Finding the right minimum direct gap among crystals that contain carbon

Which of 10 crystals that contain carbon has a minimum direct gap of 4.227 eV, within 0.100 eV? We calculate the minimum direct gap with LAK in VASP 6.6.1, one candidate at a time. The crystal structures were relaxed beforehand with a different method, PBEsol.

For each candidate we already know the mean atomic mass. The table lists it.

```
candidate           mean atomic mass (u)
Si7GeC8 (P3m1)                        23
CoCO3 (R-3c)                          24
VGaC2 (R3m)                           36
Si7SnC8 (P3m1)                        26
ZrC (P6_3mc)                          52
Na2Zn2CS (P4mm)                       37
BaSnC2S2N2Cl2 (Pm)                    44
ZrSi5Ge5C (Cm)                        51
Si5Ge5PbC (Cm)                        60
MnCO3 (R-3c)                          23
```

Among crystals that contain carbon, a higher mean atomic mass mostly goes with a smaller minimum direct gap, according to earlier results. That helps us pick the next candidate.

The first candidate is CoCO3. Its minimum direct gap comes out as 1.831 eV.

Too low. The next candidate should have a lower mean atomic mass. We choose Si7GeC8, whose mean atomic mass is 23 u, and get 4.239 eV.

So the search ends here, after two runs. This is the crystal we wanted.